Question: at which share of Si replaced by Sn does the volume per atom of SiGe (zinc blende) reach 25.51 Å³, within 0.40 Å³? Calculations with PBE in VASP answer it. Runs are possible only at the following settings: 0, 25, 50, 75 and 100 %.

First run: 100 %, giving 29.99 Å³.

Since the first run sat at one end of the range and came out too high, only the settings on the opposite side are left. 50 % is next and gives 25.65 Å³. This lies within the tolerance of the target, so no further run is needed. Total: two runs.